The question is simple to state: what biaxial strain in the (100) plane gives MnFeNi2 (Pmmm) a maximum atomic spin moment of 3.309 μB, to within 0.007 μB? Calculations with PBEsol in FLEUR provide the answer. The geometries were fixed in advance by a relaxation with PBE, and these calculations used them as they were. The settings at which I am able to carry out runs are -2, -1, 0, +1 and +2 %.

A run at 0 % comes first, and it yields 3.249 μB.

Since the result lies below the target and one run says nothing about the direction, I add a run at +2 %, which gives 3.308 μB. That is close enough to the target of 3.309 μB, and I stop after two runs.